# Which of the crystals of space group P6_3mc meets the band gap requirement

This memo describes a search among 10 crystals of space group P6_3mc for a crystal whose band gap is 0.701 eV, within 0.040 eV. Each candidate is calculated in turn with HSE06 in PySCF 2.15.1. Before these calculations, the structures were relaxed with PBE+D3(BJ). For each candidate, the mean atomic mass is already known and is given in the following table.

| candidate | mean atomic mass (u) |
|---|---|
| MoSeS | 68.99 |
| WSeS | 98.29 |
| BiTeCl | 124.01 |
| VSbC2 | 49.18 |
| BiTeF | 118.53 |
| VBiC2 | 70.99 |
| In2SbI | 119.58 |
| SnSeS | 76.58 |
| HfSeS | 96.51 |
| SnSe2 | 92.22 |

For crystals of space group P6_3mc, earlier results indicate that the band gap is mostly larger where the mean atomic mass is higher. The choice of candidates follows this trend.

A first calculation for VBiC2 gives a band gap of 0.361 eV. Since the value is too low, the next choice is SnSe2, with a higher mean atomic mass of 92.22 u. The result is 0.700 eV. This crystal meets the requirement, and the search ends here.